We run VASP 6.6.1 with PBEsol at several values of the biaxial strain in the (001) plane until the density of Ga3InAs2N2 (Pm) lies within 0.01 g/cm³ of 5.83 g/cm³. The setup permits runs at 0, +0.75, +1.5 and +2.25 %. No intermediate or further settings enter the calculation.

The first run, at 0 %, gives 5.99 g/cm³. So far the value is too high. We know that stretching a crystal usually lowers its density. The next run therefore uses +1.5 % and returns 5.88 g/cm³. The last two runs define a line that meets the target at roughly +2.18 %. We take the nearest setting, +2.25 %, and get 5.83 g/cm³. With this result inside the tolerance around the target of 5.83 g/cm³, the search concludes after three runs.